**Pressure needed to reach a target mean nearest-neighbour distance in CaCu2Si2 (I4/mmm)**

For CaCu2Si2 (I4/mmm), the question is which pressure gives a mean nearest-neighbour distance of 2.4648 Å, within 0.0030 Å. Calculations with PBEsol, run in GPAW 26.7.0, are used to answer it. Keep in mind that runs exist only for 0, 2, 4, 6 and 8 GPa, so the answer must be one of these settings.

The search starts at 2 GPa, and the value there is 2.4954 Å.

Because pressure usually brings the atoms closer together, a result that is too high tells us which side to search on. The next run uses 4 GPa and gives 2.4804 Å.

Drawing a straight line through the last two points gives about 6.1 GPa for the target. The nearest setting we can use is 6 GPa. It gives 2.4665 Å.

The value is within the tolerance, which completes the search after three runs.